**Searching crystals that contain tin for a given transverse speed of sound**

Among 11 crystals that contain tin, I looked for one with a transverse speed of sound of 2.530 km/s, within 0.090 km/s, calculating one at a time with PET-OMAD-S in UPET.

Here are the known values of the mean atomic mass for all the candidates.

```
candidate           mean atomic mass (u)
Sn6Te5Se (P2/m)                    119.1
Ge7Sn (P-43m)                       78.4
SiSn3O8 (Immm)                      42.7
IrSn2 (fluorite)                   143.2
PdSn2 (fluorite)                   114.6
HfSnO4 (I4_1md)                     60.2
GeSn2Te2Se2 (C2/m)                 103.3
Ge3Sn3N8 (C2)                       49.0
Si4SnC5 (I-4m2)                     29.1
Ca2CdSnS4 (P4/mmm)                  54.9
SiGe2Sn3 (Imm2)                     88.2
```

To choose, I relied on what earlier results show for crystals that contain tin: where the mean atomic mass is higher, the transverse speed of sound is mostly lower.

HfSnO4 came first and gave 3.017 km/s. To bring the value down, I chose SiGe2Sn3, with a higher mean atomic mass of 88.2 u, and it gave 2.022 km/s. Drawing a straight line through the last two points suggests a mean atomic mass of roughly 73.9 u. The closest remaining candidate is Ge7Sn, at 78.4 u, which gave 2.505 km/s. That puts it within the tolerance, so I stopped the search with this crystal.